Which biaxial strain in the (0001) plane gives InAlN2 (R-3m) a volume per atom of 10.63 Å³, within 0.01 Å³? Runs with CHGNet 0.3.0+D3(BJ) in the chgnet package are used to find it. Runs are available only at -0.5, 0, +0.5 and +1 %.

Run one is at 0 % and gives 10.52 Å³. So far the result is too low. Because stretching a crystal usually gives it more volume, the search moved to +0.5 %. That run gave 10.58 Å³. A straight line through the last two results meets the target near +0.92 %. The run at +1 % gives 10.63 Å³. The search finished after three runs. The last result is within the tolerance.